**Search among crystals that contain magnesium for a specified band gap**

A crystal with a band gap of 1.292 eV, within a tolerance of 0.080 eV, is sought among 10 crystals that contain magnesium. Calculations are performed one crystal at a time, with PBE in FLEUR MaX-R8.1. Prior to these calculations, the structures had been relaxed using PBEsol. For guidance, the mean atomic mass of every candidate, known in advance, is tabulated below.

| candidate | structure | mean atomic mass (u) |
|---|---|---|
| RbLiMgF4 | P4/mmm | 27.5 |
| BaMgFeH6 | F-43m | 24.8 |
| MgZn2 | cubic Laves | 51.7 |
| MgCd3Se2S2 | Cmm2 | 72.9 |
| Mg3PbS4 | Pm-3m | 51.0 |
| Mg2Zn3Se2S3 | R3m | 49.9 |
| MgHgSe2 | P3m1 | 95.7 |
| MgCdSe2 | R-3m | 73.7 |
| MgZn2AsP | P3m1 | 52.2 |
| MgSiAs2 | I-42d | 50.6 |

For crystals that contain magnesium, earlier results indicate that the band gap is mostly smaller where the mean atomic mass is higher. The candidates are chosen on this basis.

The search begins with MgCdSe2, giving 0.641 eV. Being below the target, the result points to a lower mean atomic mass. For MgCd3Se2S2 (mean atomic mass 72.9 u), the calculation gave 1.306 eV. This is within the tolerance of the target, so this crystal is the one sought, and the search was ended after two runs.